Which of 8 films that contain manganese has a maximum atomic spin moment of 2.81 μB, within 0.07 μB? Candidates were calculated one after another with vdW-DF-C09 in SIESTA. For the geometries, we relied on an earlier relaxation with PBEsol.

The density of states near the Fermi level of each candidate, known from earlier calculations, is listed in the following table.

\begin{tabular}{lrrr}
\hline
candidate & crystal structure & film & DOS within 0.2 eV of the Fermi level (states/eV per atom) \\
\hline
MnO(001) & rock salt & 4.3 Å & 0.36 \\
MnB(001) & Pnma & 8.1 Å & 0.69 \\
Mn3Ni3Sn2(0001) & – & 8 Å, Ni at the surface & 0.88 \\
Mn3Sn(0001) & – & 8 Å, Mn at the surface & 1.23 \\
BaMn2P2(101) & I4/mmm & 10.8 Å & 0.70 \\
Mn3Fe3Sn2(0001) & – & 8 Å, Fe at the surface & 0.99 \\
MnGaNi2(100) & I4/mmm & 3.7 Å & 0.59 \\
Mn2NiPd(110) & P4/mmm & 6.1 Å & 0.63 \\
\hline
\end{tabular}

Among films that contain manganese, a higher density of states near the Fermi level has mostly gone with a smaller maximum atomic spin moment in earlier results. The search was guided by this relation.

We began with MnO(001), whose maximum atomic spin moment comes out as 4.42 μB. With the value above the target, we turned to Mn3Ni3Sn2(0001), whose density of states near the Fermi level is higher at 0.88 states/eV per atom, giving 2.59 μB. Being too low, the value calls for a lower density of states near the Fermi level. For BaMn2P2(101), with 0.70 states/eV per atom, the result is 2.86 μB. The search among crystals stopped here, with the sought crystal identified after three runs.